**The minimum direct gap of GaInP2 (P-4m2) as a function of biaxial strain in the (001) plane, with a search for a target value**

Using PBEsol in SIESTA 5.4.2, I searched for the biaxial strain in the (001) plane that gives GaInP2 (P-4m2) a minimum direct gap of 0.90 eV, within 0.01 eV. Only the settings -1.5, 0, +1.5 and +3 % can be calculated here.

My first run is at 0 % and yields 0.97 eV.

The result lies above the target, but the direction is not yet clear from one run, so I try +3 %. That gives 0.76 eV.

A linear estimate from the last two runs puts the target near +1.0 %, so I run at +1.5 %, the closest available setting. It gives 0.90 eV.

It meets the target of 0.90 eV within the tolerance, so I made no further runs.

The following table gives every run from the steps above, listed in the order I ran them.

| strain (%) | minimum direct gap (eV) |
|---|---|
| 0 | 0.97 |
| 3 | 0.76 |
| 1.5 | 0.90 |